## The pressure needed for a given density of Ba2HgB2O6 (R-3m)

Calculations with PBE in Quantum ESPRESSO are used to find at which pressure the density of Ba2HgB2O6 (R-3m) equals 6.7 g/cm³, within 0.1 g/cm³. Calculations are available only at 0, 4, 8 and 12 GPa.

At 0 GPa, the first calculation gives 6.1 g/cm³. The value found up to this point is too low. Pressure raises the density, so the search moves to 8 GPa, where the result is 6.7 g/cm³. This meets the target of 6.7 g/cm³ within the tolerance, which ends the search.